Among 16 crystals of space group Cmc2_1, we look for a band gap of 3.965 eV, within 0.200 eV. One candidate at a time, LDA calculations in VASP give the band gap.

Earlier calculations give the mean nearest-neighbour distance for every candidate, as the following table shows.

| candidate | mean nearest-neighbour distance (Å) |
|---|---|
| Na2GeO3 | 1.91 |
| GaInO3 | 1.91 |
| MgZn2O3 | 1.95 |
| Si2N2O | 1.66 |
| Si2Ge3Sn | 2.43 |
| Na2SiO3 | 1.83 |
| Ba2YGaTe5 | 2.91 |
| CsHgSbSe3 | 2.78 |
| Si3GeC2 | 1.98 |
| LiSi2N3 | 1.76 |
| MgZrTiO5 | 1.93 |
| LuTaO4 | 1.98 |
| LaTaO4 | 2.01 |
| MgTiSnO5 | 1.93 |
| TiNbMn2Fe2 | 2.41 |
| MoP2 | 2.26 |

For crystals of space group Cmc2_1, earlier results link a larger mean nearest-neighbour distance to a smaller band gap in most cases, and we pick candidates accordingly.

We start with Ba2YGaTe5, which gives 0.249 eV.

We need a higher result, so we take LaTaO4, with a smaller mean nearest-neighbour distance of 2.01 Å. The calculation gives 3.261 eV.

A straight line through the last two results puts the target at a mean nearest-neighbour distance of about 1.80 Å. Of the crystals left, Na2SiO3 comes nearest, with 1.83 Å. It gives 4.004 eV.

This crystal matches the target of 3.965 eV, and the search ends.